At which thickness of a hydrogen-capped film with (100) faces does the electron affinity of Si3Sn (Pmn2_1) reach 3.290 eV, within 0.030 eV? Calculations with r2SCAN in GPAW answer this. Runs are possible only at 4, 6, 8.1 and 10.1 Å.

With 10.1 Å as the starting point, the value is 3.544 eV.

Too high: that was the outcome of the first run, made at the end of the available range. With the search now confined to one side, 6 Å is tried next and gives 3.291 eV.

The target of 3.290 eV is met within the tolerance, and the search is complete after two runs.